This search determined the thickness of a film with (10-10) faces at which the band gap of InAs (wurtzite) equalled 0.77 eV within 0.05 eV, using LDA in CP2K 2026.2. The crystal structures had been relaxed beforehand with PBEsol. At no setting other than 3.7, 7.4, 11.1 and 14.9 Å was a run possible.

The search began at 14.9 Å, where the calculation gave 0.35 eV.

At the outermost setting, the first run had returned a value below the target. The search continued on the one remaining side with 7.4 Å, which gave 0.78 eV. This lay within the tolerance, and no further settings were tried.